The question was what biaxial strain in the (001) plane brings the band gap of Cu2ZnSnS4 (I-4) to 0.37 eV, give or take 0.01 eV. I searched for the answer with AM05 in SIESTA. The atomic positions and cells were taken from a prior r2SCAN relaxation. Of all the settings, only 0, +1, +2 and +3 % are open to me for runs.

I began with +3 %, which gave 0.24 eV. The value from my first run was too low, and that run had used the last setting available in that direction. That left one side only, so I tried +1 % and got 0.32 eV. A linear estimate from the two latest runs gives about -0.2 %. The nearest available setting is 0 %, and there the result was 0.37 eV. Close enough to the target, so I stopped here.